Lattice parameter c of Ge11Sn5 (P3m1) as a function of pressure

The question addressed here is at which pressure the lattice parameter c of Ge11Sn5 (P3m1) comes to 27.15 Å, allowing a deviation of 0.02 Å. Calculations with revPBE+D3(BJ), run in CP2K 2026.2, are used to answer it. Calculations in this data set can be run only at 0, 1, 2 and 3 GPa, and no intermediate settings are available.

A first calculation at 0 GPa returns 27.58 Å. The value so far was too high, and since pressure usually shortens the lattice parameters, the search moved to 2 GPa, which gave 27.29 Å.

According to a linear estimate based on the last two runs, the target is reached at about 3.0 GPa. The nearest available setting is 3 GPa, where the result is 27.15 Å. The result falls within the tolerance around the target 27.15 Å, which ended the search after three runs.